Finding the strain along [0001] under uniaxial stress that gives MgZnSe2 (R3m) a chosen maximum zone-centre phonon frequency without LO shift

What strain along [0001] under uniaxial stress gives MgZnSe2 (R3m) a maximum zone-centre phonon frequency without LO shift of 289.5 cm⁻¹, within 0.7 cm⁻¹? PBEsol calculations in VASP provide the answer. Calculations are available only at -1.5, 0, +1.5 and +3 %.

The first run, at 0 %, gives 293.8 cm⁻¹. The result lies above the target, and one run cannot tell which way to move. Trying +1.5 % gives 289.1 cm⁻¹. That lies close enough to the target of 289.5 cm⁻¹, and the search stops here.